## A target minimum direct gap among crystals of two elements

So here's the problem: of 14 crystals of two elements, which one has a minimum direct gap of 2.1 eV, to within 0.2 eV? We'll compute the minimum direct gap one candidate at a time, with TPSS in VASP 6.6.1. One thing to keep in mind: the structures were relaxed beforehand with a different method, PBE.

For each candidate the mean atomic mass is already available, as listed below.

| candidate | mean atomic mass (u) |
|---|---|
| SiO2 (P3_221) | 20 |
| Si3Ge (P2_1/m) | 39 |
| ZnTe (wurtzite) | 96 |
| SiO2 (C2/c) | 20 |
| Si3N4 (Fd-3m) | 20 |
| Si3N4 (P31c) | 20 |
| RuGe (P2_13) | 87 |
| ZrO2 (Pnma) | 41 |
| NbN (I4_1md) | 53 |
| Li3Sb (Fm-3m) | 36 |
| ZnS (P6_3mc) | 49 |
| Si13Ge (R3m) | 31 |
| ZrO2 (fluorite) | 41 |
| MgF2 (rutile) | 21 |

So for crystals of two elements, the earlier results suggest a rule: when the mean atomic mass is higher, the minimum direct gap is mostly smaller. We use that to pick candidates.

First we calculate ZrO2 (Pnma). The result is 3.0 eV. Since that's too high, we look for a higher mean atomic mass. For ZnS the mean atomic mass is 49 u, and the result is 2.2 eV. That meets the target of 2.1 eV within the tolerance, so this crystal is the answer. The search took two runs.